### Screening films that contain tellurium for a target electron affinity

Which of 8 films that contain tellurium has an electron affinity of 3.50 eV, within 0.04 eV? The electron affinity is calculated with HSE06@PBE in GPAW for one candidate at a time. The calculations use structures relaxed earlier with PBE. Previously calculated band gaps of the candidates are as follows.

```
candidate           crystal structure                     film  band gap (eV)
BeCdHgTe3(11-20)                 P3m1                    4.5 Å           2.60
Ge2SnTe2S(010)                     Cm                    8.4 Å           1.22
Cd3Hg3Te2S4(11-20)                  –    7 Å, S at the surface           1.11
KInTe2(101)                    I4/mcm                    8.5 Å           2.06
Mg2TeSe(001)                        –  12 Å, Se at the surface           1.73
SnPbTe2(110)                   P4/mmm                   16.2 Å           0.69
Rb2TeCl6(111)                   Fm-3m                   18.3 Å           3.49
As2Te3(100)                      C2/m                    7.0 Å           0.95
```

Earlier results for films that contain tellurium show that those with a larger band gap mostly have a smaller electron affinity. This guides the choice of candidates. Starting with Ge2SnTe2S(010), the calculation gives 3.81 eV. Too high. Next is Mg2TeSe(001), with the larger band gap of 1.73 eV, giving 3.53 eV. This crystal is the one sought. Search complete.